## Tuning the volume per atom of SiO2 (C2) by biaxial strain in the (001) plane

At which biaxial strain in the (001) plane does SiO2 (C2) reach a volume per atom of 17.923 Å³, within 0.030 Å³? We answer this with PBE calculations in VASP 6.6.1. We can run at -1, 0, +1 and +2 % only.

The first run, at 0 %, gives 17.506 Å³. Next comes +2 %, chosen because stretching a crystal usually gives it more volume and the value so far is too low. This run gives 17.932 Å³. This lies within the tolerance of the target, so the search ends after two runs. By interpolation, the setting for exactly 17.923 Å³ is about +1.96 %.